Searching crystals that contain tantalum for a target maximum zone-centre phonon frequency without LO shift

Among 13 crystals that contain tantalum, the question is which has a maximum zone-centre phonon frequency without LO shift of 169.55 cm⁻¹, within 20.00 cm⁻¹. To answer it, candidates are calculated in turn with MACE-MPA-0 in MACE. Values of the volume per atom for all candidates, known from earlier calculations, are given here.

\begin{tabular}{lr}
\hline
candidate & volume per atom (Å³) \\
\hline
Ta2S5 (C2/m) & 30.54 \\
Ta4AsBr (P4mm) & 22.01 \\
Na2TaAsO6 (R-3) & 11.07 \\
TaSi (Cmmm) & 15.50 \\
TaNbCo8Mo2 (P3m1) & 12.51 \\
Zr2TaNbO8 (P-4m2) & 11.23 \\
TaV2N3 (Cm) & 9.54 \\
BaCaTa2O6 (P4/mmm) & 13.54 \\
Ta2VC3 (Immm) & 10.56 \\
ZrTi2TaSi4 (Pm) & 15.67 \\
TiTaGe2 (Pmm2) & 16.38 \\
Ta3Re7 (P3m1) & 16.12 \\
Ba3SrTaNbSe9 (P3m1) & 31.89 \\
\hline
\end{tabular}

Within crystals that contain tantalum, the maximum zone-centre phonon frequency without LO shift has mostly been lower where the volume per atom is larger, according to earlier results. This rule, limited to crystals that contain tantalum, steers the choice of candidates. First calculated is TaNbCo8Mo2, and the result is 326.54 cm⁻¹. Because this is too high, we try TiTaGe2, which has a larger volume per atom (16.38 Å³), and obtain 230.70 cm⁻¹. That is too high, so the next candidate has a larger volume per atom: Ta4AsBr, with 22.01 Å³. It gives 150.32 cm⁻¹. That is within the tolerance of the target, and this crystal is the one we wanted.